The aim is to find the biaxial strain in the (001) plane at which the density of TiIr2RuO8 (Pmmm) reaches 8.081 g/cm³, to within 0.020 g/cm³. This is determined from calculations with MACE-MPA-0 in MACE. Runs can be carried out at -1, 0, +1 and +2 %, and nowhere in between.

Starting at 0 %, the result is 8.300 g/cm³. At this stage the result is too high. It is known that stretching a crystal usually lowers its density, so the search moved to +2 %, which gave 8.075 g/cm³. As this is within the tolerance around the target, the search ends. An interpolation between the runs puts the point of exactly 8.081 g/cm³ at roughly +1.95 %.